Target: a density of 5.129 g/cm³ for CdBr2 (R-3m), give or take 0.004 g/cm³. The setting to find is the strain along [11-20] under uniaxial stress. Calculations are done with PBE+D3(BJ) in VASP. The available settings are 0, +1.5, +3 and +4.5 %. There are no runs at any other setting.

Starting point: 0 %, which gives 5.187 g/cm³. Current value: too high. The physics says that stretching a crystal usually lowers its density, so the next setting is +1.5 %, and it yields 5.159 g/cm³. A straight line through the last two runs reaches the target at about +3.1 %. The nearest available setting is +3 %, which gives 5.131 g/cm³. That is close enough to 5.129 g/cm³, within the tolerance, so the search ends after three runs.